Selecting from crystals that contain cobalt by their density

Here we search among 13 crystals that contain cobalt for one with a density of 10.99 g/cm³, within 0.30 g/cm³. Each candidate is calculated in turn with WC in SIESTA 5.4.2. For every candidate we already know the mean atomic mass, given in the following table.

| candidate | mean atomic mass (u) |
|---|---|
| AlCo3C (Pm-3m) | 43 |
| TaNbCo6 (P4/mmm) | 78 |
| FeCoNiPt (Pmmm) | 92 |
| CoNi3Si8 (Cmmm) | 38 |
| LiCoO2 (R-3m) | 24 |
| BaSrMnCoO5 (Pmmm) | 47 |
| CoCu3 (Imm2) | 62 |
| Co3Ge2Se2 (R-3m) | 69 |
| CoPt (P4/mmm) | 127 |
| Fe3CoB4 (Pm) | 34 |
| Li2CoGeO4 (P2/m) | 26 |
| ZrCo6Ge6 (P6/mmm) | 68 |
| BeCo3O4 (I-42m) | 31 |

To choose the next candidate, we rely on a trend seen in earlier results for crystals that contain cobalt: a higher mean atomic mass mostly comes with a higher density.

Starting with BeCo3O4, we get 5.32 g/cm³. The result is below the target, so we pick a crystal with a higher mean atomic mass. TaNbCo6, at 78 u, gives 11.20 g/cm³. This crystal meets the target of 10.99 g/cm³ within the tolerance, which ends the search after two runs.